To find the pressure at which TiMoN2 (P6_3/mmc) attains a maximum zone-centre phonon frequency without LO shift of 560 cm⁻¹, within 5 cm⁻¹, we performed a series of SevenNet-l3i5 calculations with SevenNet. Since runs are possible only at 0, 4, 8, 12 and 16 GPa, the answer is restricted to these values.

Starting at 4 GPa, we obtain 581 cm⁻¹.
With the value above the target and only one run available, we probed the dependence with a calculation at 12 GPa, which gives 629 cm⁻¹.
From a linear estimate through the previous two runs, the target should lie at about 0.5 GPa. The closest setting that can be used is 0 GPa, and it gives 558 cm⁻¹.
This value lies within the tolerance, so the search was complete after three runs.

For completeness, every run discussed in this section is collected in the following table, arranged in the order in which it was carried out.

<table>
<tr><th>pressure (GPa)</th><th>max. phonon at Γ, no LO shift (cm⁻¹)</th></tr>
<tr><td>4</td><td>581</td></tr>
<tr><td>12</td><td>629</td></tr>
<tr><td>0</td><td>558</td></tr>
</table>